The question here is which of 14 crystals that contain magnesium reaches a maximum zone-centre phonon frequency without LO shift of 1005.7 cm⁻¹, give or take 30.0 cm⁻¹. We calculated the maximum zone-centre phonon frequency without LO shift one candidate at a time, using MACE-MPA-0 in MACE 0.3.16.

For every candidate the mean atomic mass is already known, and we list it here.

| candidate | structure | mean atomic mass (u) |
|---|---|---|
| Mg3CdO4 | P3m1 | 31.2 |
| Mg8Te3Se2S3 | Pm | 52.0 |
| Ba2Ca2MgPd3O8 | P4/mmm | 51.6 |
| YMgNO | P4/mmm | 35.8 |
| Ca2MgAs2H4O10 | P-1 | 22.0 |
| MgHgO2 | Pmmn | 64.2 |
| Mg2HfTiO6 | R3 | 37.1 |
| MgTi6AlC2 | P4/mmm | 36.3 |
| LiMg2In2Pd3 | P-4m2 | 75.6 |
| Mg2Zn2HgO5 | R3m | 46.0 |
| MgO | rock salt | 20.2 |
| Li2MgSi2O6 | R-3 | 17.3 |
| Mg3Cd3SeS5 | P3m1 | 54.1 |
| Mg3Si2GeN6 | P31m | 23.8 |

Previous results for crystals that contain magnesium suggest that the mean atomic mass and the maximum zone-centre phonon frequency without LO shift tend to move in opposite directions: a higher mean atomic mass mostly means a lower maximum zone-centre phonon frequency without LO shift. We let this guide our choice.

We started with Mg2HfTiO6, which gives 669.3 cm⁻¹. This is lower than we want, so we went to Mg3CdO4, whose mean atomic mass of 31.2 u is lower. We get 579.4 cm⁻¹. With Mg3CdO4 the value moved the wrong way, even though the rule of thumb said otherwise. The mean atomic mass alone does not settle it, so we went on. To raise the result, MgO, with a lower mean atomic mass of 20.2 u, is calculated next: 329.8 cm⁻¹. Against our rule of thumb, MgO ends up further from the target. This shows that the mean atomic mass is not the only thing that counts, so we continued the search. Li2MgSi2O6 follows, chosen for its lower mean atomic mass of 17.3 u. Result: 1016.6 cm⁻¹. This crystal fits the target of 1005.7 cm⁻¹, and the search ends after four runs.